Among 16 crystals of space group Pm that contain nitrogen, we seek one with a band gap of 1.29 eV ± 0.09 eV, computing candidates in turn with LDA using GPAW 26.7.0. All crystal structures had been relaxed with PBE prior to these calculations. The mean atomic mass, already known, is listed for each candidate:

```
candidate,mean atomic mass (u)
Al5InN6,27.8
ZrSi2GeSn2N8,40.7
Zr3Si3N8,33.6
GaIn3N4,58.8
Al3Ga2InN6,34.9
HfSiGeN4,47.9
Hf2GeN4,69.4
AlGa3In2N6,45.8
ScGa3In2N6,47.3
ZrSi5N8,24.6
AlGaInBN4,34.8
Zr2Si2GeSnN8,38.7
SiGeSnN4,39.4
AlIn5Sb3N3,84.0
ScAlB2N4,18.7
Ga5InN6,45.6
```

The choice is guided by earlier results for crystals of space group Pm that contain nitrogen: those with a higher mean atomic mass mostly have a smaller band gap. We start with Zr3Si3N8, whose band gap comes out as 1.80 eV. The result exceeds the target. Next is Ga5InN6, with a higher mean atomic mass of 45.6 u, which yields 0.96 eV. Linear estimation suggests a mean atomic mass of about 40.9 u. Among those left, ZrSi2GeSn2N8 (40.7 u) is closest, with a result of 1.28 eV. This crystal is the one sought, and the search ends.